Searching crystals of space group P3m1 for the desired maximum zone-centre phonon frequency without LO shift

This section follows a search through 12 crystals of space group P3m1 for a maximum zone-centre phonon frequency without LO shift of 295.98 cm⁻¹, with a tolerance of 20.00 cm⁻¹, where each candidate was calculated in turn with r2SCAN+D3(BJ)-ATM in the unnamed code.

Known values of the mean atomic mass for all candidates are collected in the following table.

```
candidate  mean atomic mass (u)
InBPN                      42.7
MgZn3S4                    43.6
MgZn3Se4                   67.0
Al2InSbP2                  58.7
LaAgSeO                    85.4
KLaZnH6                    27.7
WMoSeS3                    75.8
Al2InP2N                   40.8
Al3AsP2                    36.3
MgZn3O4                    35.6
Al3InN4                    31.5
Al3Sb2As                   66.6
```

Earlier results for crystals of space group P3m1 show that those with a higher mean atomic mass mostly have a lower maximum zone-centre phonon frequency without LO shift, and this guided the choice of candidates. The search begins with WMoSeS3, which gives a maximum zone-centre phonon frequency without LO shift of 448.30 cm⁻¹. To bring the value down, the search moves to a higher mean atomic mass and takes LaAgSeO (85.4 u), which gives 294.51 cm⁻¹. The value is close enough to 295.98 cm⁻¹ to identify this crystal as the one sought, after two runs.